The aim is to find, among 11 crystals that contain iron, one with a maximum zone-centre phonon frequency without LO shift of 286.3 cm⁻¹, give or take 4.0 cm⁻¹. Candidates are calculated one by one with PET-OMat-S in UPET 0.3.1. Here is the mean nearest-neighbour distance for each candidate, taken from earlier calculations.

```
candidate    structure  mean nearest-neighbour distance (Å)
MnFe2Ni3          C2/m                               2.4931
MnFeSb           P-62m                               2.5856
MnFe2            P-3m1                               2.4352
Al3FeNi3Cu        P4mm                               2.4643
Zr2Fe           I4/mcm                               2.7112
Ti2FeSeS3           Cm                               2.3593
MnFe2Ni9        P4/mmm                               2.4867
FeNiPd2           P2/m                               2.6125
Fe3Pd       Cu3Au type                               2.6343
Fe2Co4AgSi        R-3m                               2.3925
Fe2NiPd           P3m1                               2.5414
```

The choice is guided by a trend seen earlier for crystals that contain iron: those with a larger mean nearest-neighbour distance tend to have a lower maximum zone-centre phonon frequency without LO shift.

The search opens with MnFe2Ni3, and the result is 275.2 cm⁻¹.

Since the value falls short, we turn to Al3FeNi3Cu, with a smaller mean nearest-neighbour distance of 2.4643 Å. The result is 356.5 cm⁻¹.

By a straight line through the two latest points, the target corresponds to a mean nearest-neighbour distance of about 2.4892 Å. We pick MnFe2Ni9, at 2.4867 Å, and get 283.4 cm⁻¹.

This crystal fits the target, and the search ends here.